Among 11 crystals of four elements, we looked for a crystal whose band gap came to 1.92 eV, to within 0.20 eV, running HSEsol in VASP for one candidate at a time. The geometries came from an earlier relaxation with PBEsol.

The table below gave the mean atomic mass of each candidate, known before the search started.

<table>
<tr><th>candidate</th><th>mean atomic mass (u)</th></tr>
<tr><td>RbHfAgTe3 (P2_1/m)</td><td>125.77</td></tr>
<tr><td>CaCdAsCl (P-6m2)</td><td>65.72</td></tr>
<tr><td>Sc2AlGaN4 (P3m1)</td><td>30.33</td></tr>
<tr><td>ScAlGaN3 (I4mm)</td><td>30.61</td></tr>
<tr><td>In4SbAs2P (R3m)</td><td>95.23</td></tr>
<tr><td>LaSc3B4O12 (R32)</td><td>25.45</td></tr>
<tr><td>RbAuI2Br (P-1)</td><td>123.23</td></tr>
<tr><td>Al3GaInAs5 (Cm)</td><td>64.01</td></tr>
<tr><td>Cd2GeSnP4 (I-4)</td><td>67.51</td></tr>
<tr><td>GaSbTe2S (R3m)</td><td>95.75</td></tr>
<tr><td>Zn3CdSeS3 (P3m1)</td><td>60.46</td></tr>
</table>

Among crystals of four elements, earlier results showed a higher mean atomic mass mostly going with a smaller band gap, and that guided which candidate we picked.

1. Our first calculation was for GaSbTe2S and gave a band gap of 0.00 eV.
2. That was too low, so the next crystal had a lower mean atomic mass. It was Zn3CdSeS3, with 60.46 u, and it gave 2.53 eV.
3. We drew a straight line through the last two points, which hit the target at a mean atomic mass of about 68.97 u. The closest remaining candidate was Cd2GeSnP4 (67.51 u), and it came out at 1.42 eV.
4. A straight line through the last two results put the target at a mean atomic mass of about 64.33 u. Of the crystals left, Al3GaInAs5 came nearest, with 64.01 u, and it gave 1.75 eV.

So this crystal was the one, and the search ended.